### Which strain along [1-100] under uniaxial stress brings Al5Ga2As5P2 (R3m) to the wanted volume per atom?

This report tracks a search: we vary the strain along [1-100] under uniaxial stress for Al5Ga2As5P2 (R3m) until its volume per atom reaches 22.19 Å³ within 0.03 Å³, calculating with PET-MAD-S 1.6 in UPET. At present the workflow accepts just the settings -4.5, -3, -1.5 and 0 %.

We begin with a run at -4.5 %, which gives 21.66 Å³. The result so far is too low. Since stretching a crystal usually gives it more volume, the search moves to -1.5 %, which gives 22.01 Å³. A straight line through the last two runs reaches the target at about 0.0 %. The nearest available setting is 0 %, and it gives 22.18 Å³. This falls within the tolerance, which completes the search in three runs.